This search looked for a crystal among 11 crystals that contain phosphorus whose formation energy was -0.37 eV/atom to within 0.02 eV/atom. Each candidate was calculated separately with PBEsol in Quantum ESPRESSO.

Earlier calculations had already given volume per atom for every candidate. These values are listed below.

\begin{tabular}{lr}
\hline
candidate & volume per atom (Å³) \\
\hline
Al4AsP3 (P-4m2) & 21.02 \\
Ga2BP3 (P3m1) & 17.16 \\
Mg3Sb2As2P2 (Cmm2) & 26.47 \\
AlGaPN (Cm) & 14.97 \\
B2AsP (P-4m2) & 12.56 \\
Ga3In3Sb2P4 (P3m1) & 25.46 \\
In4PN3 (P3m1) & 17.53 \\
Al2GaAs2P (Imm2) & 21.94 \\
AlGa3SbP3 (P3m1) & 22.15 \\
LiZnPO4 (I-4) & 11.84 \\
PtPb3P2 (P1) & 24.91 \\
\hline
\end{tabular}

The choice was guided by earlier results for crystals that contain phosphorus: in most of them, a larger volume per atom came with a higher formation energy. Starting with PtPb3P2, the result was 0.00 eV/atom. The value was too high. The search moved to a smaller volume per atom with Al2GaAs2P (21.94 Å³), which gave -0.43 eV/atom. A straight line through the last two results gave about 22.35 Å³ for the volume per atom at the target. The candidate left closest to this was AlGa3SbP3, at 22.15 Å³, and it gave -0.27 eV/atom. Outcome of the search: no match. Following the results and the rule used to choose candidates, the volume per atom of the wanted crystal was expected to lie between 21.94 Å³ and 22.15 Å³. No untried candidate was in that window. The closest value, -0.43 eV/atom, came from Al2GaAs2P.